Among 10 crystals that contain iodine, we search for one with a density of 2.187 g/cm³, within 0.100 g/cm³. Candidates are calculated one at a time with PBE in the unnamed plane-wave code. Each candidate's mean atomic mass is already available, as listed below.

| candidate | mean atomic mass (u) |
|---|---|
| K3SbI (P4/mmm) | 73.2 |
| Ga3I (Cu3Au type) | 84.0 |
| SbTe2I (P6/mmm) | 126.0 |
| Rb3Ti3I (P4/mmm) | 75.3 |
| MgI2 (R3m) | 92.7 |
| Y3I (P6_3/mmc) | 98.4 |
| Rh3I (Cu3Au type) | 108.9 |
| BeI (zinc blende) | 68.0 |
| Ge4I (R-3m) | 83.5 |
| CsI3 (Im-3m) | 128.4 |

Among crystals that contain iodine, a higher mean atomic mass has mostly gone with a higher density in earlier results. The search uses this as a guide. We start with Ga3I, which gives 5.223 g/cm³. This is too high, so a crystal with a lower mean atomic mass is next: K3SbI, at 73.2 u. It gives 2.245 g/cm³. This lies within tolerance, so this crystal is the one sought.